Which strain along [001] under uniaxial stress gives Ba2HfTiO6 (P4/mmm) a transverse strain of 0.366 %, within 0.030 %? Runs with PBEsol in VASP 6.6.1 settle the question. Calculations are available only at the following settings: -1.5, -0.75, +0.75 and +1.5 %.

The first run, at +0.75 %, gives −0.167 %.
It is known that a crystal that is stretched in one direction usually shrinks across it. As the value is too low, the search moves to −1.5 % and obtains 0.347 %.
With this value inside the tolerance, the search is complete after two runs.